We search 13 crystals that contain sulfur for a density of 7.18 g/cm³. The tolerance is 0.10 g/cm³. Candidates are calculated one after the other with PBEsol in the unnamed code.

Below, each candidate appears with its known mean atomic mass.

| candidate | structure | mean atomic mass (u) |
|---|---|---|
| Ag5PS4ICl | Pm | 71.7 |
| PbSeS | P4/nbm | 106.1 |
| CaCu2SiSeS3 | Cm | 46.3 |
| Hg4SeS3 | Pmm2 | 122.2 |
| TeSO6 | R-3 | 32.0 |
| MnCd3S4 | Pmm2 | 65.1 |
| ZnCd3Te2SeS | Cm | 96.1 |
| Zn3TeS2 | P3m1 | 64.6 |
| TlNi2S2 | I4/mmm | 77.2 |
| Ag2HgSnTe3S | Cc | 118.7 |
| Sn3PbSeS3 | P4/mmm | 92.3 |
| VS2 | Imma | 38.4 |
| Cd5TeS4 | I-4m2 | 81.8 |

For crystals that contain sulfur, mean atomic mass and density mostly rise together in earlier results. A higher mean atomic mass therefore suggests a higher density. First, CaCu2SiSeS3: the density is 3.87 g/cm³. Below the target, the search moves to a higher mean atomic mass and takes PbSeS (106.1 u). This gives 7.17 g/cm³. The target is met by PbSeS, at 7.17 g/cm³. In total, we made two runs.